Finding the shear strain between [110] and [001] that gives NiSi2 (fluorite) a chosen minimum optical phonon frequency

Using HISS in the unnamed code, we search for the shear strain between [110] and [001] at which the minimum optical phonon frequency of NiSi2 (fluorite) equals 294.5 cm⁻¹, give or take 2.0 cm⁻¹. Since calculations could be done at 0, +2.25, +4.5 and +6.75 % only, the question must be answered among these values.

The first run, at 0 %, gives 327.4 cm⁻¹. Starting from the end of the range gave a value that was too high. That leaves settings on one side only. With +4.5 % the result is 305.9 cm⁻¹. From a straight line through the two latest points, the target should lie at roughly +6.9 %. A run at +6.75 %, the nearest setting to this, yields 294.6 cm⁻¹. We have thus reached 294.5 cm⁻¹ within the tolerance, and the search finishes here.